# ZnCN2 (I-42d): setting the mean nearest-neighbour distance by share of Zn replaced by Mg

The question is which share of Zn replaced by Mg brings the mean nearest-neighbour distance of ZnCN2 (I-42d) to 1.428 Å, within 0.001 Å. Calculations with PBEsol in VASP answer it. The set of possible settings is limited to 0, 25, 50, 75 and 100 %.

Run one is at 100 %. It gives 1.433 Å.

The first setting lay at the edge of the range. The resulting value was too high. The search could only continue in one direction. It continued with 75 %. The value there is 1.428 Å. The value falls inside the tolerance. The search took two runs in all.